Selection of a crystal from films that contain indium for a set surface energy

The question addressed was which of 11 films that contain indium would have a surface energy of 0.325 J/m² with a tolerance of 0.050 J/m². Calculations with PET-OMat-S in UPET were performed on one candidate at a time. Earlier calculations had already provided the mean nearest-neighbour distance for each candidate, as shown below.

```
candidate,crystal structure,film,mean nearest-neighbour distance (Å)
In3SbAsP(100),Imm2,6.5 Å,2.67
AlIn2N3(100),Cmc2_1,15.3 Å,1.99
In2Ir(110),antifluorite,8.9 Å,2.73
GaInP2(11-20),P3m1,6.0 Å,2.41
Ga3InC3(11-20),P-6m2,5.2 Å,2.00
AlIn(101),P4/mmm,12.9 Å,2.97
InSb(100),I-4m2,9.0 Å,3.01
Sc2AlInN4(11-20),R-3m,4.7 Å,2.06
GaIn3Sb4(010),Cm,6.9 Å,2.78
InAlN2(010),Cm,6.6 Å,1.92
In5As2P2N(11-20),R3m,6.2 Å,2.46
```

Earlier work on films that contain indium had shown a general tendency for a larger mean nearest-neighbour distance to accompany a lower surface energy, and the search followed this tendency.

The first candidate was Ga3InC3(11-20), whose surface energy came out as 1.326 J/m². As the value exceeded the target, the next candidate was In3SbAsP(100), whose mean nearest-neighbour distance was larger at 2.67 Å. The result was 0.447 J/m². By a linear estimate from the two latest results, the target corresponds to a mean nearest-neighbour distance of about 2.76 Å. The closest remaining candidate, GaIn3Sb4(010) at 2.78 Å, yielded 0.373 J/m². The crystal was therefore the one sought, and the search concluded.